Screening of crystals of space group P3m1 for a chosen volume per atom

Among 10 crystals of space group P3m1, we search for one with a volume per atom of 26.85 Å³ within 0.60 Å³. Candidates are computed one by one using revPBE in GPAW. Known values of mean atomic mass for all candidates are given in the following table.

| candidate | mean atomic mass (u) |
|---|---|
| TaVN | 82 |
| GaAlAs2 | 62 |
| GaAlP2 | 40 |
| Zn2TeSe | 84 |
| ScInN2 | 47 |
| GaInN2 | 53 |
| Cd2TeSe | 108 |
| GaAlN2 | 31 |
| AlBP2 | 25 |
| Y2MgAu2Sn | 119 |

For crystals of space group P3m1, earlier results show that a higher mean atomic mass mostly goes with a larger volume per atom. This trend guides the choice of the next candidate. Starting with GaAlN2 yields 11.61 Å³. Since the value is too low, Cd2TeSe is tried next, having a higher mean atomic mass of 108 u. It yields 33.71 Å³. From a straight line through the two latest points, the target lies near a mean atomic mass of 84 u. We calculate Zn2TeSe, at 84 u, and obtain 27.20 Å³. This crystal is the one sought, and the search ends after three runs.